Selecting one of the crystals of space group P3m1 by its minimum direct gap

We search 9 crystals of space group P3m1 for a minimum direct gap of 4.5 eV, within 0.1 eV. Each candidate is calculated in turn with LDA in SIESTA. All structures had first been relaxed using PBE.

The candidates and their known mean atomic mass are listed here.

<table>
<tr><th>candidate</th><th>mean atomic mass (u)</th></tr>
<tr><td>TiSi2C3</td><td>23.3</td></tr>
<tr><td>Zn3CdO4</td><td>46.6</td></tr>
<tr><td>GaAl3N4</td><td>25.8</td></tr>
<tr><td>Al3BN4</td><td>18.5</td></tr>
<tr><td>Cd2SeS</td><td>84.0</td></tr>
<tr><td>ScAlGaN3</td><td>30.6</td></tr>
<tr><td>HfSi2C3</td><td>45.1</td></tr>
<tr><td>MgZnSeS</td><td>50.2</td></tr>
<tr><td>ZrSi2C3</td><td>30.6</td></tr>
</table>

For crystals of space group P3m1, a higher mean atomic mass mostly goes with a smaller minimum direct gap. The choice of candidate follows this.

The search begins with Cd2SeS. The calculated minimum direct gap is 0.6 eV. This is too low. A crystal with a lower mean atomic mass is next: ZrSi2C3, with 30.6 u. It gives 0.8 eV. Too low. Next is Al3BN4, whose mean atomic mass is lower at 18.5 u. The result is 4.4 eV. That is within the tolerance, so this crystal is the one sought. The search took three runs.